## Screening crystals of space group Pm that contain nitrogen by band gap

Aim: among 10 crystals of space group Pm that contain nitrogen, find one with a band gap of 0.801 eV, within 0.100 eV. Candidates are calculated one by one with WC in GPAW. The structures had been relaxed beforehand with PBEsol. Each candidate's mean atomic mass is known beforehand. The values are as follows.

\begin{tabular}{lr}
\hline
candidate & mean atomic mass (u) \\
\hline
YAl2GaN4 & 34 \\
Si2GeSn3N8 & 43 \\
Hf3Ti2WN6 & 75 \\
Hf3Ti2MoN6 & 68 \\
Si5GeN8 & 23 \\
GaIn3N4 & 59 \\
Si3Ge3N8 & 30 \\
Al2GaInN4 & 37 \\
GeSn5N8 & 56 \\
ScAl2GaN4 & 28 \\
\hline
\end{tabular}

Among crystals of space group Pm that contain nitrogen, a higher mean atomic mass has mostly gone with a smaller band gap in earlier results. The search uses this as a guide, within crystals of space group Pm that contain nitrogen. The first candidate is Hf3Ti2MoN6, with a band gap of 0.000 eV. Too low. The next candidate should have a lower mean atomic mass, so GeSn5N8 (56 u) is tried. It gives 0.243 eV. Linear estimate from the last two results: a mean atomic mass of about 28 u. The closest remaining candidate is ScAl2GaN4, at 28 u. It gives 3.201 eV. Above the target, so the search moves to a higher mean atomic mass. Si2GeSn3N8, with 43 u, gives 1.270 eV. Nothing suitable turned up in four runs. The guiding rule, applied to the results to date, places the mean atomic mass between 43 u and 56 u. No untested candidate lies in that interval. The closest value was that of Si2GeSn3N8, at 1.270 eV.